The target for Bi2S3 (single layer) is a film height of 6.46 Å, within 0.02 Å. The setting to find is the biaxial strain in its plane, and PET-MAD-S 1.6 calculations in UPET 0.3.1 are used for it. The available settings are -2, -1, 0, +1 and +2 %, and no others.

At 0 %, the result is 6.55 Å.

That is too high. One run alone does not tell which way to go, so the next is at +2 %. It gives 6.38 Å.

A linear estimate from the last two points puts the target near +1.1 %. We run the closest available setting, +1 %, and get 6.47 Å.

This meets the target, and we stop.